This search examines 14 crystals of space group P4mm for a minimum direct gap of 0.54 eV, with a tolerance of 0.10 eV. Each candidate is calculated individually with mBJ, using VASP. Prior to these calculations, all structures were relaxed with PBEsol. As a basis for the selection, the table lists the previously known mean atomic mass of each candidate.

```
candidate	mean atomic mass (u)
Sr2ZrSnO6	48
ZrHfPb2O6	78
Sr2ZrTiO6	41
NaTi2BiO6	42
NaLiBi2Se4	95
SrTiO3	37
Mg2ZnCdO4	36
TiPbTeO2	83
HfTiRu2O8	46
K2Ag2TeSe	83
HfTiPb2O6	74
TiPbSeO2	73
TiPbSO2	64
Mg2ZnCdS4	44
```

Since earlier results for crystals of space group P4mm show a smaller minimum direct gap mostly where the mean atomic mass is higher, the candidates are chosen with this in view.

TiPbTeO2 is calculated first. Its minimum direct gap is 0.89 eV.

As the result exceeds the target, the next candidate should have a higher mean atomic mass. NaLiBi2Se4, at 95 u, is chosen and yields 0.52 eV.

This result matches the target within the tolerance, so the crystal is the one being looked for. The search required two runs.